The task is to find, among 11 crystals of three elements, a crystal whose minimum direct gap is 1.45 eV, allowing a deviation of 0.20 eV. We calculate the candidates one after another with HSE06 in VASP. It should be mentioned that the crystal structures were taken from an earlier relaxation with r2SCAN.

To guide the search we use the mean atomic mass, which is known for each candidate and shown in the following table.

```
candidate  structure  mean atomic mass (u)
GaAlN2        Pmc2_1                  31.2
Ga4SbAs3          Cm                  78.2
Ge5Se3S2        C2/m                  66.4
ScAl5N6        P-4m2                  22.0
B6Sb5P          P31m                  58.7
Hg3SeS2           Cm                 124.1
SrMgS2        P4/mmm                  44.0
LuYN2          P-3m1                  73.0
Al7Sb2As5        R3m                  57.6
RhPSe          P2_13                  71.0
In5Sb3P2        Imm2                 100.1
```

Earlier results for crystals of three elements show that those with a higher mean atomic mass mostly have a smaller minimum direct gap. We use this trend to guide our choice.

To begin with, we calculate Hg3SeS2 and find a minimum direct gap of 0.17 eV.

The result lies below the target. We therefore turn to In5Sb3P2, which has a lower mean atomic mass of 100.1 u, and obtain 0.38 eV.

This is too low, so we next choose a crystal with a lower mean atomic mass: Ga4SbAs3, whose mean atomic mass is 78.2 u. It gives 0.87 eV.

A linear estimate from the last two results suggests a mean atomic mass of roughly 52.3 u. Among those left, Al7Sb2As5 is the nearest, at 57.6 u. Its result is 1.35 eV.

With this result we have found the crystal we were looking for, and no further candidates need to be examined.